Screening crystals that contain zinc for a target volume per atom

The volume per atom is to be calculated, candidate by candidate, for 11 crystals that contain zinc until one matches 12.3 Å³ within 0.4 Å³. All runs use PET-OMat-S+D3(BJ) in UPET. The mean atomic mass of each candidate is already known and listed below.

| candidate | mean atomic mass (u) |
|---|---|
| Mg2Zn2Br3Cl5 (P1) | 50 |
| CaZn3O4 (I-42m) | 38 |
| Zn3TeS2 (P3m1) | 65 |
| ZnSn5O6 (Pmm2) | 63 |
| ZnCdHgSe3 (P3m1) | 103 |
| Zn2CdSeS2 (P3m1) | 64 |
| Zn8Se3S5 (P3m1) | 58 |
| MgZn3O4 (Pc) | 36 |
| Zn2In2S5 (P-3m1) | 58 |
| ZnAlGaSe4 (I-4) | 68 |
| ZnSn7O8 (Pmm2) | 64 |

Prior data on crystals that contain zinc link a higher mean atomic mass with a larger volume per atom in most cases. This relation directs the search. Starting with Mg2Zn2Br3Cl5, we obtain a volume per atom of 23.4 Å³. This is too high, so a crystal with a lower mean atomic mass follows: MgZn3O4, with 36 u. It gives 12.1 Å³. After two runs, this crystal is identified as the one sought.